# Finding the pressure that gives GeSn3O8 (I-42m) a desired lattice parameter c

At which pressure does the lattice parameter c of GeSn3O8 (I-42m) come to 10.745 Å, within a tolerance of 0.050 Å? To answer this, a series of rigid-ion Morse calculations was run in LAMMPS. Calculations are available only at 0, 5, 10 and 15 GPa, so the answer can be given only in terms of these settings.

Starting at 10 GPa, the first run returns 10.442 Å. The present value is too low. Given that pressure usually shortens the lattice parameters, the appropriate step is towards 5 GPa, and the run at that setting returned 10.614 Å. A linear estimate based on the last two runs puts the target near 1.2 GPa. Since the closest setting available is 0 GPa, the run is made there, with a result of 10.853 Å. At this point the search stops without success. The results for 0 GPa and 5 GPa enclose the target of 10.745 Å, yet these neighbouring settings both miss the tolerance. Of the two, 0 GPa comes closest with 10.853 Å, and a linear estimate between them puts the target at approximately 2.3 GPa.